For CaSi (Cmcm), the pressure is sought at which a volume per atom of 21.19 Å³ is obtained, with a tolerance of 0.10 Å³. All runs were carried out with r2SCAN in the unnamed plane-wave code. The set of settings for which runs are possible is limited to 0, 2, 4, 6 and 8 GPa.

The search is started at 0 GPa, which yields 23.70 Å³. Because pressure lowers the volume per atom, and the current value is too high, the search was moved to 4 GPa. There, 22.27 Å³ was obtained.

The change moved the result towards the target without reaching it, so the setting is advanced further to 6 GPa. This gives 21.70 Å³. The last two runs define a straight line that meets the target near 7.8 GPa. The closest setting that can be used is 8 GPa, which gives 21.18 Å³. The result therefore agrees with the target of 21.19 Å³ within the tolerance, so no further runs were made. In total, four runs were required.